Which of 9 films with (001) faces that contain antimony has a surface energy of 0.57 J/m², within 0.04 J/m²? The surface energy is calculated with PBEsol in Quantum ESPRESSO, one candidate at a time.

The table lists the mean nearest-neighbour distance of every candidate, taken from earlier calculations.

| candidate | crystal structure | film | mean nearest-neighbour distance (Å) |
|---|---|---|---|
| Sb2O3(001) | Pccn | 8.1 Å | 2.0065 |
| LaSbTe(001) | P4/nmm | 9.4 Å | 3.1829 |
| SbO2(001) | C2/c | 6.5 Å | 1.9553 |
| OsSbS(001) | P2_1/c | 11.6 Å | 2.3775 |
| CdSb(001) | Pbca | 8.5 Å | 2.7867 |
| PdSb2(001) | Pa-3 | 6.5 Å | 2.5678 |
| KSbO2(001) | C2/c | 11.5 Å | 2.1465 |
| AuSb2(001) | Pa-3 | 6.7 Å | 2.7107 |
| ZnSnSb2(001) | P-4m2 | 18.8 Å | 2.8700 |

Among films with (001) faces that contain antimony, a larger mean nearest-neighbour distance has mostly gone with a lower surface energy in earlier results. The search uses this as a guide. The search starts with CdSb(001), which gives 0.32 J/m². Since the value is below the target, the search moves to a smaller mean nearest-neighbour distance. PdSb2(001), at 2.5678 Å, yields 0.75 J/m². A straight line through the last two results puts the target at a mean nearest-neighbour distance of about 2.6594 Å. Of the remaining candidates, AuSb2(001) comes nearest (2.7107 Å) and gives 0.55 J/m². The search ends with this crystal.